### Screening crystals of space group Pnma by Young's modulus

There are 11 crystals of space group Pnma to choose from, and the aim is a Young's modulus of 118 GPa, within 7 GPa. Each candidate's Young's modulus is computed separately at the r2SCAN level in the unnamed code. From earlier work, the mean nearest-neighbour distance is available for each of the candidates, and is collected in the following table.

| candidate | mean nearest-neighbour distance (Å) |
|---|---|
| NiSi | 2.263 |
| GaIr | 2.521 |
| TlAgS | 2.723 |
| BaZrTe3 | 3.015 |
| IrGe | 2.480 |
| BaZrSe3 | 2.787 |
| BaZrS3 | 2.659 |
| PdSi | 2.435 |
| Sc2O3 | 2.093 |
| TlAgSe | 2.863 |
| PtSi | 2.417 |

Among crystals of space group Pnma, a larger mean nearest-neighbour distance has generally gone together with a lower Young's modulus in earlier results. The search makes use of this.

The first candidate is TlAgSe, whose Young's modulus comes out at 36 GPa. To raise the result, a candidate with a smaller mean nearest-neighbour distance is needed, and GaIr (2.521 Å) is calculated next, giving 122 GPa. This crystal therefore meets the requirement, and the search is complete.